# Searching crystals of space group P1 for one with the wanted band gap

I looked for one of 14 crystals of space group P1 with a band gap of 1.171 eV within 0.100 eV, calculating the candidates one by one with PBE in VASP. We already have the mean atomic mass for all of them, as listed here.

```
candidate    mean atomic mass (u)
Na3LiFe4S8                     35
HfW3O8                         72
Si2GeSn3O12                    38
Na3LiFe4O8                     27
ScGaIn2N4                      50
Ga4Se3S3                       61
Na3LiFe4Se8                    58
Si10GeSn8C                     66
Ba4Sn3PbS8                     86
HfSnTeSe2S                    102
MgZn3Si4N8                     28
Al5BN6                         19
LuYNb2O8                       48
Mg2ZnCdTe4                     92
```

I chose candidates with one trend in mind: in earlier results for crystals of space group P1, those with a higher mean atomic mass tend to have a smaller band gap. Al5BN6 was calculated first and gave a band gap of 3.585 eV. That is too high, so the next candidate had a higher mean atomic mass: HfW3O8, at 72 u. It gave 0.000 eV. A linear estimate based on the last two runs points to a mean atomic mass of about 55 u, so I took Na3LiFe4Se8, whose mean atomic mass of 58 u is the nearest remaining. It gave 0.489 eV. Fitting a straight line to the last two results gives a mean atomic mass of 38 u or so for the target. Among the rest, Si2GeSn3O12 is closest at 38 u, and its value came to 2.471 eV. A linear estimate from the last two points suggests a mean atomic mass of roughly 51 u. The closest remaining candidate is ScGaIn2N4 at 50 u, which gave 1.080 eV. With 1.080 eV, ScGaIn2N4 is within range of 1.171 eV, which ended the search after five runs.